Selecting from crystals that contain iron by mean nearest-neighbour distance

Among 16 crystals that contain iron, one with a mean nearest-neighbour distance of 2.553 Å within 0.020 Å is sought. SevenNet-l3i5 calculations in SevenNet 0.13.0, one candidate at a time.

Known mean atomic mass of each candidate:

| candidate | structure | mean atomic mass (u) |
|---|---|---|
| Fe2NiPt | P4/mmm | 91 |
| FeCo2Ni | P-6m2 | 58 |
| SrCaFe2O6 | P4/mmm | 34 |
| Fe3Co3Ni4Pd2 | Cm | 66 |
| Fe7Co | Fm-3m | 56 |
| FeNiW4B4 | C2/m | 89 |
| CrFeNi2 | Pmmm | 56 |
| MnFe2Pd4Pt5 | Pmm2 | 131 |
| SrFe2As2 | I4/mmm | 70 |
| Sr3Fe2CoO6 | P4/mmm | 44 |
| Ga6FeMo | C2/m | 71 |
| Fe4Co | I4/mmm | 56 |
| GaFe2Ru | Heusler | 71 |
| FePt | P4/mmm | 125 |
| Fe7NiB4 | Amm2 | 41 |
| MnFeAs | P4/nmm | 62 |

Previous results for crystals that contain iron mostly pair a higher mean atomic mass with a larger mean nearest-neighbour distance, and candidates are chosen accordingly.

1. Candidate 1 is FeCo2Ni, with a mean nearest-neighbour distance of 2.455 Å.
2. Since the result falls short, the next pick has a higher mean atomic mass: GaFe2Ru at 71 u, yielding 2.573 Å.

This crystal is the one looked for, and the search ends here.